# Matching a required volume per atom within crystals that contain tellurium

Among 11 crystals that contain tellurium, a volume per atom of 14.0 Å³, within 0.7 Å³, is sought. Each candidate is calculated in turn with LDA in VASP. Known mean atomic mass of the candidates:

| candidate | mean atomic mass (u) |
|---|---|
| LiLaTe3 (cubic perovskite) | 105.73 |
| GeSb2Te4 (I-4m2) | 118.08 |
| HfTe2 (CdI2 type) | 144.56 |
| TeO2 (P4_12_12) | 53.20 |
| PtTe (R-3m) | 161.34 |
| BiTe (R-3m) | 168.29 |
| HgTe (P3_121) | 164.09 |
| PbTe (NiAs type) | 167.40 |
| CdTe (wurtzite) | 120.00 |
| TeH (rock salt) | 64.30 |
| CdTe (P6_3/mmc) | 120.00 |

Among crystals that contain tellurium, those with a higher mean atomic mass have mostly had a larger volume per atom in earlier results, and the search uses this. Starting with PtTe gives a volume per atom of 22.0 Å³. This is too high, so the next candidate has a lower mean atomic mass: GeSb2Te4, with 118.08 u. It gives 30.1 Å³. The rule of thumb fails for GeSb2Te4, whose result lies further from the target. The mean atomic mass is not the only factor. Since the result was above the target, I moved to TeO2, with a lower mean atomic mass of 53.20 u, and got 13.7 Å³. The result is within the tolerance. This crystal is the one sought, found after three runs.